With PBE in VASP 6.6.1, the formation energy of 11 crystals that contain aluminium is calculated in turn to find one within 0.030 eV/atom of −0.468 eV/atom.

Known values of mean nearest-neighbour distance from earlier calculations:

| candidate | structure | mean nearest-neighbour distance (Å) |
|---|---|---|
| Li2AlInI6 | Fm-3m | 3.11 |
| ScAlGaInSe6 | Cm | 2.55 |
| Y2AlGaO6 | R-3 | 1.98 |
| AlSb | WC type | 3.13 |
| YAlGe | I4_1md | 2.67 |
| Zn2Al5 | C2/m | 2.81 |
| Al2Ga3Sb5 | R3m | 2.69 |
| TiAl3Ir2 | P-3m1 | 2.65 |
| AlCuPt2 | P4/mmm | 2.67 |
| Na2Al2SiSn | P4mm | 2.84 |
| Al4Sb3P | Amm2 | 2.55 |

The choice is guided by earlier results for crystals that contain aluminium: where the mean nearest-neighbour distance is larger, the formation energy is mostly higher as well.

The search starts with AlSb: 0.275 eV/atom.

This is more than the target, which points toward a smaller mean nearest-neighbour distance. Na2Al2SiSn, with 2.84 Å, gives −0.099 eV/atom.

This is above the target. A candidate with a smaller mean nearest-neighbour distance should help, and Al2Ga3Sb5 has one, at 2.69 Å. Its result is −0.161 eV/atom.

The value is too high, so ScAlGaInSe6 is tried next for its smaller mean nearest-neighbour distance of 2.55 Å. It gives −0.788 eV/atom.

By a straight line through the last two points, the target lies at a mean nearest-neighbour distance near 2.62 Å. The closest candidate left, TiAl3Ir2 at 2.65 Å, yields −0.463 eV/atom.

This is the crystal that was looked for, and the search ends.